Target: a longitudinal speed of sound of 2.568 km/s, within 0.200 km/s, from a pool of 11 crystals of space group Cmcm. Each run covers one candidate, using PET-OMAD-S in UPET. Known values of mean atomic mass for all candidates:

| candidate | mean atomic mass (u) |
|---|---|
| VGaO4 | 30.8 |
| Sc3AlGaN5 | 30.2 |
| InCl | 75.1 |
| ZrSi2 | 49.1 |
| Cs2InAgBr3Cl3 | 83.5 |
| VInO4 | 38.3 |
| VAlO4 | 23.7 |
| CaGe | 56.4 |
| NbB | 51.9 |
| RbCuS2 | 53.3 |
| ScVO4 | 26.6 |

The choice is guided by earlier results for crystals of space group Cmcm: where the mean atomic mass is higher, the longitudinal speed of sound is mostly lower.

For VGaO4, the first candidate, the result is 6.287 km/s. Above target, so we choose a higher mean atomic mass. CaGe (56.4 u) gives 4.910 km/s. With the result too high, we turn to InCl, which has a higher mean atomic mass (75.1 u). Result: 2.670 km/s. That matches the target of 2.568 km/s, and the search among crystals stops here.